At which biaxial strain in the (0001) plane does the volume per atom of MoTeS (R3m) reach 20.83 Å³, within 0.08 Å³? Calculations with PBE+D3(BJ) in VASP 6.6.1 answer this. Runs are possible only at -3, -1.5, 0, +1.5 and +3 %.

We start at 0 %. The result is 20.36 Å³.

The value so far is too low. We know that stretching a crystal usually gives it more volume. This points to +1.5 % as the next setting. It gives 20.78 Å³.

This is within the tolerance of the target, 20.83 Å³. The search ends here, after two runs.